We search for the pressure that brings the maximum zone-centre phonon frequency without LO shift of Si7Ge (Pmm2) to 519.6 cm⁻¹ within 1.0 cm⁻¹, using LDA in CP2K. Runs are available at 0, 1, 2, 3 and 4 GPa and at no other setting.

A first calculation at 0 GPa gives 512.2 cm⁻¹. The opening run at the edge of the range returns a value below the target. That leaves settings on one side only, and 2 GPa comes next, with a result of 523.1 cm⁻¹. The last two runs define a straight line that hits the target at about 1.4 GPa. We calculate at the nearest available setting, 1 GPa, which gives 517.7 cm⁻¹. Between 1 GPa and 2 GPa, two adjacent settings, the result passes through 519.6 cm⁻¹. Neither setting comes within the tolerance, and the search ends here. 1 GPa lies closest with 517.7 cm⁻¹. A straight line through both results meets the target at about 1.4 GPa.

The next table gives each run from the description above in its original order.

```
pressure (GPa),"max. phonon at Γ, no LO shift (cm⁻¹)"
0,512.2
2,523.1
1,517.7
```